We want to find, among 11 crystals of space group P-6m2, one with a density of 4.895 g/cm³ give or take 0.200 g/cm³. Each candidate is calculated in turn using SIESTA 5.4.2 with LDA. The following table gives the mean atomic mass of each candidate, known before the search starts.

```
candidate  mean atomic mass (u)
NbPBr                        68
WPBr                         98
WPF                          78
HfTeSe                      128
WPCl                         83
TaWSe2S2                     98
ZnPbS2                       84
TaPBr                        97
GaTlSeS                      96
NbSbS4                       57
ZnBeS2                       35
```

Previous results for crystals of space group P-6m2 show density mostly increasing with mean atomic mass, so the candidates are chosen with that in mind.

1. The first candidate is NbPBr, and its density comes out at 5.936 g/cm³.
2. The result is above the target. Next is NbSbS4, whose mean atomic mass is lower at 57 u, and it comes out at 4.867 g/cm³.

Since the value is within the tolerance, this is the crystal the search was meant to find.